## Which of the crystals of space group P3m1 has the wanted minimum direct gap?

The goal is a minimum direct gap of 0.443 eV, within 0.070 eV. The candidates are 10 crystals of space group P3m1. We calculate them one after the other with WC, using Elk. The structures used here come from an earlier relaxation with PBE, which is another method.

The table below lists the known mean atomic mass of each candidate.

| candidate | mean atomic mass (u) |
|---|---|
| ZnCd2SeS2 | 72.22 |
| ScGaN2 | 35.67 |
| MgCdTe2 | 97.98 |
| ScInN2 | 46.95 |
| ScAlN2 | 24.99 |
| GaAlP2 | 39.66 |
| Si3Ge | 39.22 |
| YScInN3 | 48.45 |
| Al2GaAs2P | 50.75 |
| ZnCdSe2 | 83.93 |

We use a trend from earlier results. In crystals of space group P3m1, a higher mean atomic mass usually comes with a smaller minimum direct gap. We start with ScInN2. Its minimum direct gap comes out as 1.305 eV. This is too high. So we pick a crystal with a higher mean atomic mass: ZnCd2SeS2, with 72.22 u. It gives 0.463 eV. This is the crystal we were looking for.